The aim is to find, among 13 films that contain gallium, one with a band gap of 0.39 eV, to within 0.07 eV. Candidates are calculated one after another with PBEsol, using the unnamed code.

The table below collects the mean nearest-neighbour distance for every candidate, as found in earlier calculations.

```
candidate         crystal structure    film  mean nearest-neighbour distance (Å)
GaInN2(11-20)                  R-3m   4.7 Å                                 2.13
Ga3Pt2(0001)                  P-3m1  21.0 Å                                 2.54
GaIn3N4(11-20)                  R3m   8.6 Å                                 2.03
ScGaN2(10-10)                  R-3m   5.4 Å                                 1.93
TiGa3(111)               Cu3Au type  11.4 Å                                 2.69
AlGa4InAs6(010)                  Cm  18.2 Å                                 2.45
Al2GaAs2P(11-20)               P3m1   5.9 Å                                 2.39
Ga5AsP3N(100)                  Imm2   7.5 Å                                 2.22
Zn2GaNO2(100)                Cmc2_1  14.4 Å                                 1.91
AgGaS2(110)                   I-42d  10.0 Å                                 2.30
Al2GaP3(11-20)                 P3m1   5.8 Å                                 2.34
Sr2GaSbO6(100)                 I4/m   5.5 Å                                 1.99
Li2Ga(010)                     Cmcm   4.7 Å                                 2.65
```

In previous results for films that contain gallium, the band gap is mostly smaller when the mean nearest-neighbour distance is larger. That trend guides which candidate to try.

1. Candidate 1 is TiGa3(111). The calculation gives 0.00 eV.
2. Below the target. Next is Ga3Pt2(0001), with a mean nearest-neighbour distance of 2.54 Å, which is smaller. The calculation gives 0.00 eV.
3. The value falls short, so the next choice is Al2GaAs2P(11-20), with a smaller mean nearest-neighbour distance of 2.39 Å. It comes out at 0.28 eV.
4. The linear estimate from the last two results is a mean nearest-neighbour distance of about 2.33 Å. The closest remaining candidate is Al2GaP3(11-20) (2.34 Å). It gives 0.38 eV.

So this crystal meets the target 0.39 eV, and no further candidates need to be checked.